The task is to find, among 12 crystals of two elements, a crystal with a Debye temperature of 328 K, to within 10 K. Each candidate is calculated separately with r2SCAN+rVV10 in VASP 6.6.1.

We start from what is known. The following table lists the mean atomic mass of each candidate.

| candidate | mean atomic mass (u) |
|---|---|
| RuSb2 (Pnnm) | 115 |
| TaSi2 (P6_222) | 79 |
| ScPt3 (Cu3Au type) | 158 |
| CeO2 (fluorite) | 57 |
| InAs (zinc blende) | 95 |
| Si3Ge (P-4m2) | 39 |
| Ru3W (Cu3Au type) | 122 |
| ZrHg3 (Cu3Au type) | 173 |
| HgF2 (fluorite) | 80 |
| MnRh (CsCl type) | 79 |
| CdPt3 (Cu3Au type) | 174 |
| Al3Ir (Pmm2) | 68 |

In earlier results for crystals of two elements, crystals with a higher mean atomic mass mostly show a lower Debye temperature. The choice of candidate follows this trend. Our first calculation is for ZrHg3. The Debye temperature is 177 K. We are below the target, so the next crystal should have a lower mean atomic mass. RuSb2 fits, with 115 u, and gives 377 K. The last two results define a straight line. It reaches the target at a mean atomic mass of roughly 129 u, so we take Ru3W, with 122 u. The result is 495 K. The rule of thumb fails for Ru3W. Its result lies further from the target, so the mean atomic mass does not tell the whole story. We go on. We are above the target, so the next crystal should have a higher mean atomic mass. ScPt3 fits, with 158 u, and gives 334 K. This is within the tolerance of the target, so this crystal is the one we were looking for.